Goal: a shear modulus of 18 GPa, to within 3 GPa. The candidates are 10 crystals that contain lead. PBEsol calculations in the unnamed plane-wave code are run for one at a time.

Earlier calculations give the mean nearest-neighbour distance of each candidate. The table lists them.

```
candidate,structure,mean nearest-neighbour distance (Å)
MgBePb2As4,I-4,2.4139
Pb6As3P,R-3m,2.9279
Ba2TiPbO6,P4/mmm,2.1728
BePbN2,I-42d,1.8904
Sn2Pb2TeSe2S,P4/mmm,2.9652
GePb,wurtzite,2.7314
Pb4Se3S,Pmmm,3.0076
GeSn2Pb2,Imm2,2.7859
Ba3ZrPb2O9,P-3m1,2.2761
FeCo2Pb,Heusler,2.6033
```

The choice is guided by earlier results. In crystals that contain lead, a larger mean nearest-neighbour distance mostly comes with a lower shear modulus. The first candidate is MgBePb2As4. Its shear modulus comes out at 23 GPa. The value is above the target. Next is FeCo2Pb, with a larger mean nearest-neighbour distance of 2.6033 Å. It gives 34 GPa. FeCo2Pb did not follow the trend. Its result lies further from the target. Clearly mean nearest-neighbour distance is only part of the picture. The search goes on. The next candidate, GeSn2Pb2, has a larger mean nearest-neighbour distance, namely 2.7859 Å, since the last result was too high. Its value is 16 GPa. Close enough. This is the crystal with a result near 18 GPa, and no more candidates are needed.